Which of 9 films that contain gallium has an ionisation energy of 7.08 eV, within 0.09 eV? The ionisation energy is calculated with r2SCAN in the unnamed plane-wave code, one candidate at a time. For each candidate, the band gap is known from earlier calculations:

| candidate | crystal structure | film | band gap (eV) |
|---|---|---|---|
| AlGa3PN3(010) | Cm | 5.0 Å | 1.713 |
| AlGa2In3P6(100) | C2 | 12.0 Å | 1.576 |
| GaAlAs2(110) | I-42d | 6.0 Å | 0.617 |
| AlGaIn3Sb5(11-20) | R3m | 6.8 Å | 0.412 |
| NbGaO4(001) | P2/c | 9.9 Å | 3.051 |
| GaInAs2(11-20) | P3m1 | 10.3 Å | 1.253 |
| AlGa4P5(11-20) | R3m | 5.8 Å | 0.730 |
| Ga2O3(001) | C2/m | 22.6 Å | 1.742 |
| RbGaSbH(11-20) | P3m1 | 6.5 Å | 1.418 |

For films that contain gallium, earlier results link the band gap to the ionisation energy: where the band gap is larger, the ionisation energy is mostly higher. The choice of candidates follows this.

GaAlAs2(110) comes first and gives an ionisation energy of 5.46 eV.

The target lies above this value, so Ga2O3(001), at a larger band gap of 1.742 eV, is calculated next: 7.06 eV.

This crystal satisfies the target, and no further candidates are needed.